Task: among 14 crystals of space group Cm, find one with a minimum direct gap of 1.808 eV, within 0.100 eV. Method: PBE. Program: the unnamed code. One candidate per run.

Table: formation energy for each candidate, from earlier calculations.

| candidate | formation energy (eV/atom) |
|---|---|
| Zn4Te2SeS | -0.58 |
| Al2AsP | -0.56 |
| SiGe2Sn3C6 | 0.56 |
| Sc2AlGaInN5 | -0.84 |
| Y2TaPO8 | -2.83 |
| AlGa5N6 | -0.60 |
| Al3In2BN6 | -0.54 |
| ScAl3Ga2N6 | -1.06 |
| Al3InO6 | -2.56 |
| In6AsP5 | -0.13 |
| YAl3Ga2N6 | -0.97 |
| Na4SiGeO6 | -2.05 |
| Ca4LiGaAs4 | -1.00 |
| LaYTa2S8 | -1.30 |

The choice uses a trend seen before in crystals of space group Cm. Crystals of this kind with a higher formation energy mostly have a smaller minimum direct gap. ScAl3Ga2N6 is calculated first. The minimum direct gap is 2.962 eV. The last result is too high, so the search moves to a higher formation energy. In6AsP5 (-0.13 eV/atom) gives 0.259 eV. A linear estimate places the target near a formation energy of -0.66 eV/atom. The next candidate is AlGa5N6 (-0.60 eV/atom), the closest of those remaining, with a result of 2.036 eV. A straight line through the last two results puts the target at a formation energy of about -0.54 eV/atom. Closest among those left is Al3In2BN6 (-0.54 eV/atom), which gives 1.712 eV. This crystal is the one sought. The search ends.